**Finding a target work function within films with (111) faces**

The question is which of 9 films with (111) faces reaches a work function of 4.273 eV, within 0.020 eV. I compute the candidates one by one with RPBE in Quantum ESPRESSO 7.5.

I list below the mean nearest-neighbour distance of each candidate, as known from earlier calculations.

```
candidate,crystal structure,film,mean nearest-neighbour distance (Å)
Au(111),–,"7 Å, Au at the surface",2.89
Ag2Au(111),–,"7 Å, Ag at the surface",2.89
Ni2Au(111),–,"7 Å, Ni at the surface",2.69
Ag(111),fcc,12.0 Å,2.98
ZrTi(111),–,"10 Å, Ti at the surface",2.95
Zr(111),–,"10 Å, Zr at the surface",3.13
ZrHf(111),–,"10 Å, Hf at the surface",3.08
Cu2Au(111),–,"7 Å, Cu at the surface",2.74
ZrTa(111),–,"10 Å, Ta at the surface",2.99
```

My choice was guided by earlier results for films with (111) faces. In these, a larger mean nearest-neighbour distance mostly comes with a smaller work function.

My first calculation is for Cu2Au(111) and gives 4.431 eV. That is too high, so I take a crystal with a larger mean nearest-neighbour distance next: Ag2Au(111), with 2.89 Å. It gives 4.592 eV. Contrary to the rule of thumb, Ag2Au(111) took the value further from the target. The mean nearest-neighbour distance clearly does not decide everything, and I go on. To bring the value down, I pick Ag(111), with a larger mean nearest-neighbour distance (2.98 Å), and get 4.281 eV. This is the crystal I was looking for.